Search among crystals of space group I4/mmm that contain chlorine for a given Debye temperature

Goal: a Debye temperature of 108 K, within 6 K, among 10 crystals of space group I4/mmm that contain chlorine. One candidate per run, calculated with PET-OMat-S in UPET.

Each candidate is listed with its known mean atomic mass:

| candidate | mean atomic mass (u) |
|---|---|
| K3Fe2Cl7 | 39.76 |
| Na3AuCl4 | 50.97 |
| K2CdCl4 | 47.49 |
| Mg3H2Cl4 | 24.08 |
| K3Co2Cl7 | 40.28 |
| Li6VBr4Cl4 | 36.93 |
| Ag3AuCl4 | 82.80 |
| K3Cd2Cl7 | 49.19 |
| Sc2TiS4Cl2 | 37.44 |
| Li3BrCl2 | 28.60 |

In earlier results on crystals of space group I4/mmm that contain chlorine, mean atomic masses and Debye temperatures mostly move in opposite directions, a higher mean atomic mass going with a lower Debye temperature. The search relies on this.

Starting with K3Co2Cl7, the result is 235 K. Too high. A candidate with a higher mean atomic mass is next, Ag3AuCl4 (82.80 u), which gives 108 K. The crystal therefore meets the target 108 K, which completes the search.